**Selection of a crystal with a target effective electron mass from crystals of three elements**

Among 12 crystals of three elements, a crystal is sought whose effective electron mass equals 0.736 mₑ to within 0.030 mₑ. Candidates are calculated one after the other with mBJ in VASP 6.6.1. Prior to these calculations, all structures were relaxed with r2SCAN.

The band gap of each candidate is known from earlier calculations and is listed below.

```
candidate  structure  band gap (eV)
ScInN2          C2/m          2.152
AlGa2Sb3          Cm          0.925
HfTiO4            Pc          3.810
AlIn2Sb3        Imm2          0.824
Al6Sb5P           Pm          1.219
Zn4TeSe3        P3m1          1.845
In2SbP         P-4m2          0.432
InAsO4          Cmmm          2.067
SnSiO4          P2_1          4.522
Ga5BN6            R3          3.425
Ba2Cl2O         Cmmm          4.120
SiGe5N8           Pm          3.977
```

The choice is guided by earlier results for crystals of three elements, in which those with a larger band gap mostly also have a larger effective electron mass. The first crystal calculated is In2SbP, with the result 0.050 mₑ. The result lies below the target. Moving to a larger band gap, the next candidate is ScInN2, at 2.152 eV, and it gives 0.563 mₑ. Since the value is too low, a candidate with a larger band gap follows, namely Ga5BN6 with 3.425 eV. The calculation gives 0.279 mₑ. The result for Ga5BN6 moved away from the target, contrary to the rule of thumb, so the band gap is evidently not the only factor. The search continues. As the value falls short of the target, the next candidate is chosen with a larger band gap. This is SnSiO4 (4.522 eV), which yields 0.747 mₑ. The search is complete, since this crystal meets the target, 0.736 mₑ.